NbP (I4_1md): finding the thickness of a film with (110) faces that gives a wanted mean nearest-neighbour distance

The question is which thickness of a film with (110) faces gives NbP (I4_1md) a mean nearest-neighbour distance of 2.4671 Å, within 0.0010 Å. It was answered by calculations with PBEsol in VASP 6.6.1. Bear in mind that we can only look at 3.5, 5.9, 8.2 and 10.6 Å, since those are the settings for which runs can be done here.

The search begins at 3.5 Å, which gives 2.4421 Å. The first run sat at one end of the available settings and its value came out too low. That leaves only the settings on one side, so the next run uses 8.2 Å, which gives 2.4600 Å. The last step went the right way but not far enough, so the next run is at 10.6 Å, further on. It gives 2.4665 Å. That is close enough to the target of 2.4671 Å, and the search ends.